**Screening crystals of space group Cm for a target maximum zone-centre phonon frequency without LO shift**

Target: a maximum zone-centre phonon frequency without LO shift of 243.85 cm⁻¹, within 20.00 cm⁻¹, among 13 crystals of space group Cm. Each candidate is calculated separately with PBE in VASP. For each candidate, the bulk modulus from earlier calculations is as follows.

| candidate | bulk modulus (GPa) |
|---|---|
| AlGaInP3 | 72 |
| AlGa2InSb4 | 43 |
| Y2ScInN4 | 160 |
| TaNbP4 | 157 |
| ZnCd2Te3 | 37 |
| Y2ScNbO7 | 109 |
| GaIn4Sb5 | 38 |
| Mg2CdHgTe4 | 34 |
| Cd3TeSeS | 44 |
| Al8AsP7 | 81 |
| ZnCdHgS3 | 57 |
| Zn2Hg3Te4Se | 39 |
| GaIn5As6 | 50 |

The choice leans on earlier results for crystals of space group Cm, where a higher bulk modulus has mostly meant a higher maximum zone-centre phonon frequency without LO shift.

I started with TaNbP4, which gives a maximum zone-centre phonon frequency without LO shift of 428.60 cm⁻¹. That's too high, so next is a crystal with a lower bulk modulus: Y2ScNbO7, at 109 GPa. It gives 851.93 cm⁻¹. Against the rule of thumb, Y2ScNbO7 moved away from the target. Bulk modulus is a guide, not the whole story. With the result too high, Mg2CdHgTe4 follows, having a lower bulk modulus of 34 GPa. It gives 247.57 cm⁻¹. This crystal fits the target of 243.85 cm⁻¹. The search ends here.